Finding a crystal with the right ionisation energy among films that contain magnesium

Which of 13 films that contain magnesium has an ionisation energy of 5.06 eV, within 0.10 eV? We calculate the ionisation energy with PBEsol in VASP, one candidate at a time. The following table collects the mean nearest-neighbour distance of each candidate from earlier calculations.

| candidate | crystal structure | film | mean nearest-neighbour distance (Å) |
|---|---|---|---|
| KMgNiIO6(11-20) | P312 | 5.2 Å | 1.95 |
| MgGeO3(001) | C2/m | 6.2 Å | 1.88 |
| MgZn3SeS3(010) | Cm | 7.8 Å | 2.30 |
| Mg2ZnCdO4(11-20) | R-3m | 6.1 Å | 2.04 |
| MgCdSe2(110) | I-42d | 8.5 Å | 2.54 |
| MgZnCd3Te5(11-20) | R3m | 6.8 Å | 2.71 |
| YbMg2Sb2(0001) | P-3m1 | 14.8 Å | 2.87 |
| MgZnHg3Te5(100) | Imm2 | 6.8 Å | 2.72 |
| Mg3ZnCd2O6(100) | – | 13 Å, Cd at the surface | 2.10 |
| Mg2Sn(111) | antifluorite | 15.6 Å | 2.88 |
| MgBeO2(11-20) | P3m1 | 10.5 Å | 1.68 |
| MgZnSe2(10-10) | P6_3mc | 10.6 Å | 2.43 |
| MgTa2O6(100) | P4_2/mnm | 9.5 Å | 1.92 |

When we look at earlier results for films that contain magnesium, a larger mean nearest-neighbour distance tends to go with a lower ionisation energy. That gives us a sensible way to choose.

First up is MgBeO2(11-20), for which we obtain 5.26 eV. The result is above the target. Following the rule of thumb, we move to a larger mean nearest-neighbour distance and choose MgGeO3(001) (1.88 Å), which gives 7.01 eV. Against our expectation, MgGeO3(001) gives a result further from the target. Clearly more than the mean nearest-neighbour distance matters here, and we carry on. We are above the target, so we go to MgCdSe2(110), whose mean nearest-neighbour distance of 2.54 Å is larger. This gives 6.06 eV. Too high. The next candidate should have a larger mean nearest-neighbour distance, so we take YbMg2Sb2(0001), at 2.87 Å, and get 3.83 eV. A linear estimate from the last two results suggests a mean nearest-neighbour distance of about 2.69 Å. Among the crystals still left, MgZnCd3Te5(11-20) is nearest, at 2.71 Å. Its result is 5.34 eV. If the mean nearest-neighbour distance and the result were linked by a straight line, the target would sit at about 2.74 Å. We choose MgZnHg3Te5(100), whose mean nearest-neighbour distance of 2.72 Å is closest, and get 5.00 eV. This crystal matches the target closely enough, and the search is complete.